The aim here is to find the strain along [010] under uniaxial stress at which the mean nearest-neighbour distance of Zr4Pt3RuSi4 (Pm) reaches 2.586 Å, within 0.001 Å. Calculations with PBE in VASP provide the answer. Runs are available at 0, +1, +2 and +3 % and at no other settings.

The search begins at 0 %, where the result is 2.571 Å. It is known that stretching a crystal usually moves its atoms apart. Since the value found so far is too low, the search shifts accordingly to +2 %, where the result is 2.583 Å.

The last step went the right way but not far enough, so the next run goes further, to +3 %. It gives 2.586 Å. The result sits close enough to the target to count as a hit, and the search finishes after three runs.